Among 15 crystals of four elements, a crystal with a mean nearest-neighbour distance of 1.92 Å, within 0.03 Å, is sought. The candidates are calculated individually with PET-OMat-S in UPET.

The candidates and their mean atomic mass, which is already known, are given below.

| candidate | structure | mean atomic mass (u) |
|---|---|---|
| La3Al2BiO9 | P4/mmm | 54.9 |
| TaCo3Ni3Mo | Pm | 78.7 |
| HfTiCoSi2 | I-4m2 | 68.3 |
| ZnBeGe2N4 | I-4 | 34.5 |
| BaMoP2O8 | P-3m1 | 35.3 |
| Ti2TaNiSi4 | Pm | 56.0 |
| Hf2NbCN2 | Imm2 | 81.7 |
| Ga2CuPt4Re | R-3m | 146.2 |
| CsGaRe2O6 | P4/mmm | 67.1 |
| ZrHfGe2O8 | Pmmm | 45.2 |
| Sc2Ni2Br3N3 | P-6m2 | 48.9 |
| In4Sb2AsP | P1 | 101.1 |
| AlInCu2O4 | C2/m | 41.6 |
| Sr2ZrPbO6 | P4/mmm | 57.0 |
| VCrMo4N6 | P3m1 | 47.6 |

The selection is guided by a trend seen in earlier results for crystals of four elements: those with a higher mean atomic mass tend to have a larger mean nearest-neighbour distance.

For the first candidate, ZnBeGe2N4, the mean nearest-neighbour distance comes out as 1.85 Å. The value lies below the target. Moving to a higher mean atomic mass, the next choice is AlInCu2O4 (mean atomic mass: 41.6 u), with the result 1.91 Å. This crystal therefore meets the requirement, and the search concludes after two runs.